For GaAlAs2 (P3m1), an isotopically pure lattice thermal conductivity at 300 K of 30.72 W/(m K) is wanted, with a tolerance of 0.30 W/(m K). The pressure is changed from run to run, and the isotopically pure lattice thermal conductivity at 300 K is calculated each time with PBEsol in GPAW. It should be kept in mind that runs are possible at 0, 2, 4 and 8 GPa and at no other settings.

The first run is made at 0 GPa, and a value of 32.13 W/(m K) is obtained.

The search was started at an extreme setting, and the result came out too high. Only one direction is left open. With 4 GPa, the next run yields 30.62 W/(m K). The required accuracy has been reached, and the search is finished with two runs.